Calculations with MEAM in LAMMPS 22 Jul 2025 were used to find the pressure that brought the lattice parameter a of Rh (fcc) to 3.792 Å, within 0.002 Å. We could run the calculations at 0, 2, 4, 6 and 8 GPa, and at no other settings.

First run at 0 GPa: 3.800 Å. Result too high. Because pressure usually shortens the lattice parameters, the search moved to 4 GPa, which returned 3.782 Å. A linear estimate placed the target at about 1.8 GPa. The run was made at 2 GPa instead, as the nearest possible setting, and gave 3.791 Å. That met the target within the tolerance. The search was closed after three runs.